Which of 13 crystals that contain molybdenum has a formation energy of −1.23 eV/atom, within 0.03 eV/atom? The formation energy is calculated for one candidate at a time, with MACE-MPA-0 in MACE. The table lists the mean nearest-neighbour distance of each candidate, taken from earlier calculations.

```
candidate          mean nearest-neighbour distance (Å)
AlCu2Mo (P4/mmm)                                2.5745
VMoSiC (P3m1)                                   2.2268
CeMoSi (P4/nmm)                                 2.7442
ZrTiMoN3 (Imm2)                                 2.1422
ZrTiMo2N4 (P3m1)                                2.1746
TaWMo2 (Cmm2)                                   2.7296
TaNbMoC3 (P3m1)                                 2.2135
RuMoTe2Se2 (P2/m)                               2.5586
NbMo (I4_1/amd)                                 2.7930
Au6Pt6WMo3 (I4mm)                               2.7996
Ta2WMoN4 (Pmm2)                                 2.1870
TaCo4Mo (P-6m2)                                 2.4762
TiCo8Mo3 (P-4m2)                                2.4527
```

Earlier results for crystals that contain molybdenum show that those with a larger mean nearest-neighbour distance mostly have a higher formation energy. This guides the choice of candidates.

We start with TaCo4Mo, which gives −0.12 eV/atom.

The result lies above the target. The next candidate therefore has a smaller mean nearest-neighbour distance: ZrTiMoN3, at 2.1422 Å, which gives −1.25 eV/atom.

This crystal is the one that was looked for, and the search ends here.